Among 8 crystals of three elements, the one with an effective hole mass of 2.4 mₑ, within 0.1 mₑ, is sought. The effective hole mass is calculated with RPBE+D3 in GPAW for one candidate at a time. Relaxed structures from PBE+D3(BJ) served as input for the calculations reported here. The following table lists the minimum direct gap of every candidate, as known from earlier calculations.

\begin{tabular}{lrr}
\hline
candidate & structure & minimum direct gap (eV) \\
\hline
GaInSe2 & C2/m & 0.908 \\
In4Se3S & Pmn2\_1 & 0.596 \\
Ga8Se5S3 & P3m1 & 1.159 \\
Ga8SeS7 & P3m1 & 1.655 \\
AlGa5N6 & P-6m2 & 1.927 \\
Al8Se5S3 & P3m1 & 2.432 \\
SiPbCl6 & C2 & 3.728 \\
CuAuBr2 & P-4m2 & 0.411 \\
\hline
\end{tabular}

Among crystals of three elements, earlier results show that the effective hole mass is mostly larger where the minimum direct gap is larger. The candidates are chosen with this in mind.

The calculation of GaInSe2 is carried out first and gives 0.3 mₑ. The last result falls short of the target. A candidate with a larger minimum direct gap is therefore calculated: SiPbCl6 (3.728 eV), which yields 2.4 mₑ. The target is thereby met within the tolerance, and this crystal is taken as the one looked for.